**The share of Cd replaced by Zn needed for a chosen Young's modulus in CdS (zinc blende)**

Target: a Young's modulus of 55 GPa for CdS (zinc blende), with a tolerance of 2 GPa. We vary the share of Cd replaced by Zn and calculate each case with PBEsol in Quantum ESPRESSO 7.5. The available runs are at 0, 25, 50, 75 and 100 % only.

The first calculation is at 50 %, and it gives 65 GPa. That is too high. One run does not tell us which way to go, so we try 100 % next and get 91 GPa.

A straight line through the last two runs reaches the target at about 31 %. The nearest available setting is 25 %, and it gives 56 GPa. The result matches 55 GPa within the tolerance, which ends the search after three runs.